Searching crystals of space group I4_1/a for a target volume per atom

The task is to find which of 9 crystals of space group I4_1/a has a volume per atom of 29.2 Å³, within 0.7 Å³. The volume per atom is computed with r2SCAN in the unnamed plane-wave code, one candidate at a time.

Each candidate's mean atomic mass is known beforehand and appears in the table below.

```
candidate  mean atomic mass (u)
Li4HN                         7
NaIO4                        36
CaSeO4                       31
BaWSe4                      106
BaWO4                        64
LuSbO4                       60
LuNbO4                       55
BaWS4                        75
MgMoO4                       31
```

We rely on a trend seen earlier for crystals of space group I4_1/a: where the mean atomic mass is higher, the volume per atom is mostly larger as well. This helps decide which candidate comes next.

Run 1: MgMoO4, giving 10.9 Å³. To bring the value up toward the target, we try a higher mean atomic mass. BaWSe4, at 106 u, gives 32.7 Å³. Since the value is too high, the next choice is BaWS4, whose mean atomic mass of 75 u is lower. It yields 28.9 Å³. That meets the requirement, and this crystal is the one the search was after. The search took three runs.